# Finding a target work function among films with (100) faces that contain germanium

Target work function: 4.118 eV, within 0.050 eV. Candidates: 16 films with (100) faces that contain germanium. Calculated one by one, PBEsol, the unnamed code.

The table lists the mean nearest-neighbour distance for each candidate. These values come from earlier calculations.

<table>
<tr><th>candidate</th><th>crystal structure</th><th>film</th><th>mean nearest-neighbour distance (Å)</th></tr>
<tr><td>Ni2SiGe(100)</td><td>–</td><td>9 Å, Ge at the surface</td><td>2.3287</td></tr>
<tr><td>Co5Si3Ge2(100)</td><td>C2/m</td><td>6.0 Å</td><td>2.3009</td></tr>
<tr><td>Si5Ge4C(100)</td><td>Imm2</td><td>5.6 Å</td><td>2.1834</td></tr>
<tr><td>NiPd2IrGe2(100)</td><td>P4/nmm</td><td>3.7 Å</td><td>2.4316</td></tr>
<tr><td>Ti2Si3Ge(100)</td><td>C2</td><td>4.2 Å</td><td>2.4604</td></tr>
<tr><td>Hf2Ti2Si6GeSn(100)</td><td>–</td><td>9 Å, Sn at the surface</td><td>2.5655</td></tr>
<tr><td>HfGeTe(100)</td><td>P4/nmm</td><td>5.8 Å</td><td>2.8111</td></tr>
<tr><td>V2CoRhGe2(100)</td><td>Pmn2_1</td><td>7.4 Å</td><td>2.3201</td></tr>
<tr><td>Ru2SiGe(100)</td><td>P2_1</td><td>4.8 Å</td><td>2.4149</td></tr>
<tr><td>ThNiCuGe2(100)</td><td>–</td><td>8 Å, Ni at the surface</td><td>2.4787</td></tr>
<tr><td>W3Si5Ge(100)</td><td>Fmm2</td><td>4.6 Å</td><td>2.5404</td></tr>
<tr><td>Hf2Ge3Pb(100)</td><td>–</td><td>8 Å, Pb at the surface</td><td>2.7331</td></tr>
<tr><td>ThGe2(100)</td><td>Cmmm</td><td>6.0 Å</td><td>2.7447</td></tr>
<tr><td>Y2Ni2Ge(100)</td><td>Immm</td><td>8.2 Å</td><td>2.5464</td></tr>
<tr><td>Sc5GeTe4(100)</td><td>I4/m</td><td>4.6 Å</td><td>2.7534</td></tr>
<tr><td>BaCuAgGe2(100)</td><td>–</td><td>9 Å, Cu at the surface</td><td>2.6582</td></tr>
</table>

Among films with (100) faces that contain germanium, earlier results link a larger mean nearest-neighbour distance to a smaller work function in most cases. The choice follows this.

Began with ThGe2(100), which gives 3.953 eV. This is below the target, so a crystal with a smaller mean nearest-neighbour distance is next: BaCuAgGe2(100), with 2.6582 Å. It gives 3.554 eV. BaCuAgGe2(100) moved away from the target, against the rule of thumb. So mean nearest-neighbour distance is not all that counts. Search continues. Under target, so smaller mean nearest-neighbour distance next. Candidate NiPd2IrGe2(100), mean nearest-neighbour distance 2.4316 Å. Result: 4.976 eV. Linear estimate: mean nearest-neighbour distance near 2.5683 Å. Nearest remaining candidate is Hf2Ti2Si6GeSn(100), at 2.5655 Å. Got 4.110 eV. This is the crystal we were looking for. The search ends.